### Comparing crystals that contain bismuth against a target mean nearest-neighbour distance

Which of 11 crystals that contain bismuth has a mean nearest-neighbour distance of 1.94 Å, within 0.04 Å? The mean nearest-neighbour distance is calculated for one candidate at a time, with rVV10 in the unnamed plane-wave code.

Already available for all candidates is the mean atomic mass, shown in the table.

```
candidate     structure  mean atomic mass (u)
GeSnBi2Sb2S8        R3m                    79
Ca2TaBiO6          Pmm2                    57
In2GeBi2Te7       P-3m1                   134
Bi2Se3              R3m                   131
NbPb2BiO6          Pmm2                    81
BiTeF            P6_3mc                   119
Bi2SeO5            Aem2                    72
Bi2Te3             R-3m                   160
GeBi2Te2Se2        R-3m                   129
Bi2Se2S            R-3m                   122
Hg3BiSbS2Cl8         Cm                    85
```

Among crystals that contain bismuth, a higher mean atomic mass mostly goes with a larger mean nearest-neighbour distance, according to earlier results. The search uses this to choose the next candidate. First in line is In2GeBi2Te7, with a calculated value of 3.06 Å. The result lies above the target. The next candidate therefore has a lower mean atomic mass: Bi2SeO5, at 72 u, which gives 1.97 Å. With this result, the search has found its crystal after two runs.